For YAl2InN4 (P3m1), the share of In replaced by Sc is varied until the band gap reaches 2.417 eV within 0.040 eV, with each run calculated by SCAN in VASP 6.6.1. Before these calculations, the structures were relaxed with a different method, PBE. The choice is limited to 0, 33.3, 66.7 and 100 %, because runs were possible only at these settings.

We start at 0 %, which gives 1.775 eV. With the first run at the limit of the range and its value too low, only the settings on the far side were left to try. 33.3 % came next and gave 2.205 eV. The last step went the right way but not far enough, so the next run is at 100 %, further on. It gives 2.511 eV. From a straight line through the last two runs, the target should be reached near 80 %. The run at 66.7 %, the nearest available setting, gives 2.391 eV. This is within the tolerance, so the search ended after four runs.